## Biaxial strain in the (001) plane as a means of setting the in-plane stress of ScGeSbTe4 (I-4m2)

This study identifies, by calculation, the biaxial strain in the (001) plane required for the in-plane stress of ScGeSbTe4 (I-4m2) to equal 1.8 GPa within 0.2 GPa. All runs use PBE as implemented in VASP. Runs are available exclusively at -1.5, -0.75, +0.75 and +1.5 %, and no intermediate settings were examined.

An initial run at -1.5 % yields -2.2 GPa. The present value is too low. Because more stretching needs more tensile stress, the appropriate next setting is -0.75 %, and this yields -1.0 GPa.

A linear estimate based on the last two runs places the target near +1.00 %. The closest setting available is +0.75 %, which yields 0.9 GPa. A linear estimate from the two latest runs gives approximately +1.46 %. Running at the nearest available setting, +1.5 %, yields 1.8 GPa. This value meets the target within the tolerance, and no further calculations are required.